## NbPb2SbO6 (Amm2): adjusting biaxial strain in the (010) plane to reach a given volume per atom

The aim is to find the biaxial strain in the (010) plane at which NbPb2SbO6 (Amm2) has a volume per atom of 19.704 Å³ to within 0.080 Å³, using MACE-MPA-0 in MACE. Only -1, 0, +1 and +2 % can be used as settings for the runs.

We started at 0 %, which gives 19.839 Å³. The value so far is too high. Since stretching a crystal usually gives it more volume, the next run uses -1 %, which gives 19.452 Å³. 19.704 Å³ falls between the results for -1 % and 0 %, two adjacent settings, but neither result is within the tolerance, so no setting qualifies. The best is 0 %, with 19.839 Å³. A straight line between them meets the target at roughly -0.3 %.